We search among 12 crystals that contain zinc for one with a shear modulus of 73.07 GPa. A difference of 2.00 GPa is allowed. Each candidate is calculated in turn with MACE-MPA-0 in MACE 0.3.16. The mean nearest-neighbour distance of every candidate is known from earlier calculations. Here they are.

```
candidate           mean nearest-neighbour distance (Å)
MgZn5O6 (P3m1)                                    1.999
ZnTe (zinc blende)                                2.687
Mg2ZnCdTe4 (Cm)                                   2.766
MgZnSe2 (Cm)                                      2.522
Ti2Zn (P6_3/mmc)                                  2.655
ZnSiN2 (P-6m2)                                    1.954
CaZnRh4O8 (F-43m)                                 2.073
ZnTe (rock salt)                                  2.880
CaZn2CdO4 (Amm2)                                  2.057
MgZn4S5 (Imm2)                                    2.367
MgZnHg2Te4 (Pmm2)                                 2.800
MgHf4ZnO10 (Amm2)                                 2.031
```

We choose the next candidate with a rule from earlier results. For crystals that contain zinc, the shear modulus is mostly lower when the mean nearest-neighbour distance is larger.

Our first choice is ZnTe (rock salt). The calculated shear modulus is 22.20 GPa. Too low. We need a smaller mean nearest-neighbour distance, so we take ZnSiN2 (1.954 Å). It gives 74.12 GPa. This is the crystal we want. It took two runs to find it.